Our question is which of 13 crystals of three elements has a density of 5.4 g/cm³, allowing a tolerance of 0.3 g/cm³. We calculate the density with MACE-MPA-0 in MACE 0.3.16, one candidate after another.

The following table lists the candidates together with their mean atomic mass, which is already known.

| candidate | mean atomic mass (u) |
|---|---|
| Sr3V2O8 (R-3m) | 37.90 |
| CrFeNi2 (Pmmm) | 56.31 |
| Zr2TiO6 (P-3m1) | 36.26 |
| Ru2SiPb (P2_1) | 109.36 |
| Al5CoW2 (P4/mmm) | 70.19 |
| Fe2PtSi (F-43m) | 83.71 |
| InCu3O2 (R-3m) | 56.24 |
| NiSbO3 (R3c) | 45.69 |
| ScInO3 (R32) | 41.55 |
| MgGeN2 (I-42d) | 31.24 |
| CoPtMo2 (P3m1) | 111.48 |
| W4Si7Ge (Amm2) | 83.72 |
| Co2RhRu (P2/m) | 80.46 |

To choose among the candidates, we rely on earlier results for crystals of three elements. In those, a higher mean atomic mass has mostly been accompanied by a higher density.

To get started, we calculate Ru2SiPb and obtain 10.9 g/cm³. Since the result is too high, the next candidate should have a lower mean atomic mass. CrFeNi2, at 56.31 u, gives 8.2 g/cm³. The result is too high. Following our rule, we turn to MgGeN2, which has a lower mean atomic mass of 31.24 u, and obtain 4.3 g/cm³. A linear estimate from the last two results gives a mean atomic mass of about 38.31 u. The closest remaining candidate is Sr3V2O8, at 37.90 u. The result is 4.3 g/cm³. The result is too low. Following our rule, we turn to NiSbO3, which has a higher mean atomic mass of 45.69 u, and obtain 6.3 g/cm³. Estimate by straight line: mean atomic mass ≈ 42.18 u. Next ScInO3 (41.55 u): 5.5 g/cm³. With this result we have found the crystal we were after, and no further calculations are needed. In total, the search for 5.4 g/cm³ took six runs.